Task: find the thickness of a hydrogen-capped film with (110) faces at which the minimum direct gap of SiC (zinc blende) reaches 3.316 eV, within 0.040 eV. Calculations use r2SCAN in GPAW 26.7.0. The calculations cover 4.6, 6.2, 7.7 and 9.2 Å. No other settings are available.

Start at 9.2 Å. Result: 2.434 eV.

Run one was made at an extreme setting and came out too low. That leaves settings on one side only. 6.2 Å is next, with a result of 2.889 eV.

The last step went the right way but not far enough. Next is 4.6 Å, further on. It gives 3.321 eV.

The target was 3.316 eV. This result is within the tolerance, so the search stops.